### Notes on shear strain ε_xy and the target energy above the undeformed crystal of GaN (zinc blende)

Target: an energy above the undeformed crystal of 0.7 meV/atom for GaN (zinc blende), within 0.2 meV/atom. To get there, the shear strain ε_xy is changed and each run is calculated in the unnamed code with LDA. Calculations are limited to +0.29, +0.57, +0.86, +1.14, +1.43, +1.71 and +2 %.

Starting at +0.29 %, the calculation gives 0.2 meV/atom. The energy rises as the crystal is deformed further. With the value too low, that points to +1.14 % as the next setting. Result: 2.9 meV/atom. Results at +0.29 % and +1.14 % lie on either side of the target. Next, +0.86 %: 1.6 meV/atom. Since the target falls between +0.29 % and +0.86 %, the next run is at +0.57 %, between them: 0.7 meV/atom. This meets the target of 0.7 meV/atom. Search ends.